Selecting among crystals of space group P3m1 that contain selenium by density

Among 12 crystals of space group P3m1 that contain selenium, one with a density of 8.17 g/cm³, to within 0.20 g/cm³, is sought. Each candidate is calculated in turn with PET-MAD-S 1.6+D3(BJ) in UPET.

Below, each candidate is listed with its known mean atomic mass.

| candidate | mean atomic mass (u) |
|---|---|
| TiSn4Se2S8 | 62 |
| TiSn3Se6S2 | 78 |
| HfGeSeS3 | 71 |
| Zr4SeS7 | 56 |
| Zn3SeS2 | 57 |
| ZrSnSe3S | 80 |
| W2Mo2TeSe7 | 103 |
| CaZnSeS | 54 |
| W4TeSe7 | 118 |
| Hg3SeS2 | 124 |
| Cd3SeS2 | 80 |
| Be3CdSeS3 | 39 |

Among crystals of space group P3m1 that contain selenium, a higher mean atomic mass has mostly gone with a higher density in earlier results. The search uses this to pick the next candidate. The search starts with W4TeSe7, which gives 9.18 g/cm³. This is too high, so a crystal with a lower mean atomic mass is next: ZrSnSe3S, at 80 u. It gives 5.26 g/cm³. A straight line through the last two points suggests a mean atomic mass of about 108 u, so W2Mo2TeSe7, with 103 u, is next. It gives 8.06 g/cm³. This is the crystal that was looked for, and the search ends.